This search covers 11 crystals that contain tantalum and looks for a transverse speed of sound of 2.854 km/s within 0.050 km/s, using PET-OMat-S as implemented in UPET for one candidate after another.

The table below lists the mean nearest-neighbour distance of each candidate, taken from earlier calculations.

```
candidate     structure  mean nearest-neighbour distance (Å)
Ta2W2Mo              Cm                                2.768
Ti2Ta       cubic Laves                                2.794
Ta2Nb2VN5         P-6m2                                2.200
TiTaPtRu           Pmmm                                2.744
TaMnFe             Amm2                                2.469
TaVFe2O8           Amm2                                1.825
TaCo5              C2/m                                2.453
TaNb2PdSi4           Pm                                2.541
TaWMoP3              R3                                2.481
Ta2PtO6        P4_2/mnm                                2.026
TaCo2Ni            Pmm2                                2.466
```

For crystals that contain tantalum, earlier results show a transverse speed of sound that is mostly lower where the mean nearest-neighbour distance is larger. We let this guide which candidate to try.

The first candidate is TiTaPtRu. Its transverse speed of sound comes out as 2.310 km/s. Below target, so we go to TaNb2PdSi4, whose mean nearest-neighbour distance is smaller at 2.541 Å. Result: 2.593 km/s. Drawing a straight line through the last two points, we expect the target near a mean nearest-neighbour distance of 2.354 Å. So we take TaCo5 (2.453 Å) and get 2.828 km/s. That is within the tolerance, so this is the crystal we were looking for.